Among 13 crystals that contain indium, the search looks for one with a formation energy of -3.6214 eV/atom, within 0.0600 eV/atom. Each candidate is calculated separately with PBEsol in the unnamed code. The known mean atomic mass of the candidates is as follows.

| candidate | mean atomic mass (u) |
|---|---|
| Sc4InN5 (I4/m) | 36.5 |
| Y2ScInN4 (C2/m) | 49.2 |
| InSbS4 (Cmmm) | 60.8 |
| ScGa2InSe6 (Imm2) | 77.3 |
| In6SbAs5 (P3m1) | 98.8 |
| InAgSe2 (I-42d) | 95.2 |
| AlGa2In3P6 (Cm) | 58.1 |
| Sc4InN5 (R-3m) | 36.5 |
| Y2ScInF12 (I-42m) | 35.3 |
| In2Te (C2/m) | 119.1 |
| Ga2InAsP2 (Cc) | 65.2 |
| In3AsP2 (P-4m2) | 80.2 |
| Al2InAsN2 (P3m1) | 45.3 |

Among crystals that contain indium, a higher mean atomic mass mostly goes with a higher formation energy, according to earlier results. This guides the choice of candidates.

1. The search starts with AlGa2In3P6, which gives -0.3101 eV/atom.
2. Since the value is above the target, a crystal with a lower mean atomic mass is chosen next. This is Y2ScInF12, at 35.3 u, and it gives -3.6437 eV/atom.

The value meets the target -3.6214 eV/atom within the tolerance, so this crystal is the result of the search.